Matching a target pressure in YN (rock salt) through the volume per atom

At what volume per atom does YN (rock salt) get a pressure of 5.0 GPa, within 0.8 GPa? Calculations with r2SCAN in VASP answer that. Settings other than 13.791, 14.296, 14.671, 14.768 and 15.111 Å³ could not be run, so only those values are covered.

I began at 14.671 Å³ and got 0.2 GPa. The value so far is too low. Since a smaller volume means a higher pressure, the next setting to try is 13.791 Å³, which gave 11.9 GPa.

Drawing a straight line through the last two points puts the target near 14.310 Å³. At 14.296 Å³, the closest setting available, the result is 4.6 GPa. That matches 5.0 GPa within tolerance, so the search is done.

The full list of runs, kept in the order they were carried out, is below.

| volume per atom (Å³) | pressure (GPa) |
|---|---|
| 14.671 | 0.2 |
| 13.791 | 11.9 |
| 14.296 | 4.6 |